Choosing the share of Co replaced by Ni for a set lattice parameter a in MnCo2Ge (Heusler)

This search looks for the share of Co replaced by Ni that gives MnCo2Ge (Heusler) a lattice parameter a of 5.732 Å ± 0.001 Å. The runs are made with PBE in VASP. Results can be obtained at 0, 6.25, 12.5 and 25 % only.

A first calculation at 6.25 % yields 5.741 Å.

The result lies above the target. The direction is not yet known from a single run. A second run at 25 % gives 5.762 Å.

That moved away from the target. So the search turns to the other side, at 0 %, which gives 5.732 Å.

This is within the tolerance. The search ends.